The target is a volume per atom of 17.020 Å³ for Li (fcc), within 1.000 Å³, and the setting to find is the share of Li replaced by Cu. The runs used PBEsol in VASP. The setup allows runs at 0, 25, 50, 75 and 100 % and at no other settings.

Starting at 50 % gives 12.332 Å³. The value lies below the target. To learn which way to go, a second run was made at 0 %, giving 19.987 Å³. A straight line through the last two runs reaches the target at about 19 %. The nearest available setting is 25 %, which gives 14.730 Å³. No setting reaches the target of 17.020 Å³ within the tolerance. The target lies between the results for 0 % and 25 %, which are neighbouring settings, but neither result is close enough. The closest is 25 %, at 14.730 Å³. A straight line between the two results reaches 17.020 Å³ at about 14 %.

Below is each run mentioned so far, in the sequence in which it was carried out.

```
share replaced (%)	volume per atom (Å³)
50	12.332
0	19.987
25	14.730
```